The following question is considered: at which biaxial strain in the (0001) plane is a mean nearest-neighbour distance of 2.9752 Å obtained for InAg2Sn (P3m1), within 0.0005 Å? It is answered by calculations with PET-MAD-S 1.6 in UPET. The settings open to calculation are restricted to -1.6, -0.8, 0, +0.8 and +1.6 %.

A first calculation is made at 0 %, giving 2.9805 Å. This value is too high. Since a single run does not show in which direction to proceed, a second run is made at -0.8 %. It gives 2.9829 Å.

From a straight line through the two most recent results, the target is expected at about +1.77 %. At +1.6 %, the closest setting available, 2.9750 Å is obtained. This is within the tolerance, and the search ends.